At which biaxial strain in the (001) plane does the electronic permittivity of SrTiO3 (cubic perovskite) reach 6.385, within 0.006? Calculations with PBEsol in the unnamed code answer this. Runs are possible only at 0, +1.5, +3 and +4.5 %.

Starting at 0 %, the result is 6.308. The first run was made at an end of the range, and its value falls short of the target. This leaves settings on one side only, and +3 %, run next, gives 6.385. That is close enough to 6.385, and no further runs are made.